At what share of Sb replaced by P does the lattice parameter a of AlGaSbAs (P3m1) come to 3.95 Å, within 0.02 Å? This is settled by calculations with PBEsol in VASP. Runs could be performed at 0, 33.3, 66.7 and 100 % and at no other settings.

A first calculation at 0 % gives 4.16 Å.

The value from the first run, made at an extreme setting, exceeds the target. With the search thus confined to one side, 66.7 % follows and gives 4.00 Å.

Drawn through the last two runs, a straight line meets the target at about 88 %. The next run is at 100 %, the nearest setting, and gives 3.92 Å.

Neither 66.7 % nor 100 %, adjacent among the available settings, gives a result within the tolerance, although the target of 3.95 Å lies between them. The better of the two is 100 %, with 3.92 Å. A straight line through both results meets the target at roughly 88 %.